# Searching among crystals of four elements for a target density

We search 10 crystals of four elements for one with a density of 11.20 g/cm³ to within 0.30 g/cm³. Candidates are calculated one after another using PBEsol in VASP 6.6.1. Each candidate's mean atomic mass is available beforehand and is shown below.

| candidate | structure | mean atomic mass (u) |
|---|---|---|
| Ta2VCN2 | Pm | 75.5 |
| CdSiSeC | P3m1 | 57.9 |
| MgZnCo2F10 | C2 | 28.4 |
| ZrTiW3C5 | R3m | 75.1 |
| CaCr2AsP | I4mm | 50.0 |
| KNbNCl | P-6m2 | 45.4 |
| MgFePb2O4 | Pmmm | 69.8 |
| CaCdGeP2 | P6_3mc | 57.4 |
| Ba2SbPO6 | Fm-3m | 52.3 |
| Hf3ZnGa3Co2 | P-6 | 103.1 |

In crystals of four elements, as earlier results show, those with a higher mean atomic mass mostly also have a higher density. The search is directed accordingly. For CdSiSeC, the first candidate, the density comes out as 4.91 g/cm³. With the result below the target, we continue with Hf3ZnGa3Co2, whose mean atomic mass is higher at 103.1 u. It gives 11.24 g/cm³. This value agrees with the target of 11.20 g/cm³ within the tolerance, so this crystal is the one looked for.